# Crystals of three elements: selection by minimum direct gap

Target: a minimum direct gap of 9.84 eV, within 0.20 eV. Candidates: 14 crystals of three elements. Each is calculated in turn with HSE06@PBE, using GPAW. The geometries come from a prior relaxation with r2SCAN. Each candidate's mean atomic mass, known in advance, is given below.

```json
[
  {"candidate": "WMoO6", "structure": "P4/nmm", "mean atomic mass (u)": 46.97},
  {"candidate": "PbZrO3", "structure": "Amm2", "mean atomic mass (u)": 69.28},
  {"candidate": "CaSiF6", "structure": "Fm-3m", "mean atomic mass (u)": 22.77},
  {"candidate": "Cd6Te5S", "structure": "P-4m2", "mean atomic mass (u)": 112.04},
  {"candidate": "HfSiO4", "structure": "P-6m2", "mean atomic mass (u)": 45.10},
  {"candidate": "LaAlO3", "structure": "R-3c", "mean atomic mass (u)": 42.78},
  {"candidate": "K2SnBr6", "structure": "P2_1/c", "mean atomic mass (u)": 75.15},
  {"candidate": "LuAlO3", "structure": "P6_3/mmc", "mean atomic mass (u)": 49.99},
  {"candidate": "NaTaO3", "structure": "cubic perovskite", "mean atomic mass (u)": 50.39},
  {"candidate": "K2AgI3", "structure": "P-3m1", "mean atomic mass (u)": 94.46},
  {"candidate": "K2BrCl", "structure": "R-3m", "mean atomic mass (u)": 48.39},
  {"candidate": "SrHfO3", "structure": "Cmcm", "mean atomic mass (u)": 62.82},
  {"candidate": "Ca2AsI", "structure": "P3m1", "mean atomic mass (u)": 70.49},
  {"candidate": "K2MgCl4", "structure": "I4/mmm", "mean atomic mass (u)": 34.90}
]
```

Guide: among crystals of three elements, earlier results link a higher mean atomic mass with a smaller minimum direct gap in most cases.

The first candidate is K2BrCl. Its minimum direct gap comes out as 5.71 eV.

Since the value is too low, the next candidate has a lower mean atomic mass: CaSiF6, with 22.77 u. Result: 9.71 eV.

This matches the target of 9.84 eV, so this crystal is the one sought. The search ends after two runs.